We set out to find which biaxial strain in the (100) plane gives CsRbSn2Br6 (P4/mmm) a band gap of 0.80 eV, within 0.01 eV, by calculating with r2SCAN in VASP. Only certain settings are open to the calculations here, namely 0, +1, +2 and +3 %.

The opening run is made at +3 % and returns 0.86 eV. The search began at an extreme setting, and the result came out too high. That leaves settings on one side only. Trying +1 % next gives 0.74 eV. A linear estimate from the last two runs points to roughly +2.0 %, so the next run is at +2 %, the nearest available, giving 0.80 eV. That is within the tolerance, so the search stops here.